The task is to find the share of Te replaced by S at which PbTe (rock salt) has a volume per atom of 30.43 Å³, within 0.40 Å³. Calculations with revTPSS, run in VASP, provide the answer. The available runs cover 0, 25, 50, 75 and 100 % and nothing in between.

At 100 %, the first calculation yields 26.35 Å³. The search began at one boundary of the settings, where the value proved too low. Moving to the only side left, it tries 50 % and finds 30.52 Å³. This result falls inside the tolerance, and the search stops here. To hit 30.43 Å³ exactly, interpolation between the runs suggests a setting of about 51.1 %.